Adjustment of biaxial strain in the (0001) plane to set the density of Ti3Nb2V2N7 (R3m)

The biaxial strain in the (0001) plane at which Ti3Nb2V2N7 (R3m) has a density of 6.52 g/cm³ (tolerance 0.01 g/cm³) is determined from a series of PBEsol calculations with VASP. Calculations are available only at 0, +0.75, +1.5 and +2.25 %.

An initial calculation at +0.75 % gives 6.62 g/cm³.
It is known that stretching a crystal usually lowers its density. As the value so far is too high, the search continued with +2.25 %. The result was 6.52 g/cm³.
This meets the target within the tolerance. No further runs were made.